Screening of crystals of space group R-3m that contain sulfur for a chosen band gap

The question here is which of 9 crystals of space group R-3m that contain sulfur has a band gap of 0.829 eV, within 0.020 eV. I calculated the band gap for one candidate at a time with LDA in GPAW 26.7.0. I took the structures from an earlier relaxation with HSE06+D3.

The mean atomic mass of each candidate is already known and is listed below.

| candidate | mean atomic mass (u) |
|---|---|
| ZrS2 | 52 |
| PdPt3S8 | 79 |
| SnS2 | 61 |
| ZrHf3S8 | 74 |
| Zr3HfS8 | 59 |
| Bi2Se2S | 122 |
| GaS | 51 |
| HfS2 | 81 |
| InS | 73 |

Earlier results for crystals of space group R-3m that contain sulfur show that those with a higher mean atomic mass mostly have a smaller band gap, and I used this to guide the choice.

I began with Bi2Se2S, which gave 0.328 eV. The value was too low. HfS2 has a lower mean atomic mass (81 u) and gave 0.840 eV. With this result inside the tolerance, this crystal is the one sought, found after two runs.